The task is to find the strain along [110] under uniaxial stress at which the effective hole mass of SiCO4 (I4_1md) reaches 2.05 mₑ, within 0.01 mₑ. Calculations with PBEsol+D3 in SIESTA 5.4.2 answer this. Before these calculations, all structures were relaxed with r2SCAN. Calculations are available only at -2.4, -1.2, 0, +1.2 and +2.4 %.

Run 1 is at 0 % and gives 1.91 mₑ. The result is too low. A single run cannot show the direction. The next run is at +2.4 %, and it gives 2.06 mₑ. The tolerance is met. The search took two runs in total. An exact value of 2.05 mₑ corresponds to about +2.24 %, by interpolation between the runs.